At which strain along [1-100] under uniaxial stress does the volume per atom of SiGe3 (P3m1) come to 21.81 Å³, within a tolerance of 0.03 Å³? To answer this, a series of PET-OMAD-S calculations was run in UPET 0.3.1. Calculations are available only at -2.4, -1.2, 0, +1.2 and +2.4 %, so the answer can be given only in terms of these settings.

Starting at 0 %, the first run returns 21.96 Å³.

The present value is too high. Given that stretching a crystal usually gives it more volume, the appropriate step is towards -2.4 %, and the run at that setting returned 21.67 Å³.

A linear estimate from the two latest runs gives about -1.2 % for the target, and the nearest available setting, -1.2 %, produces 21.82 Å³.

No further calculation is required, as this result already lies within the tolerance.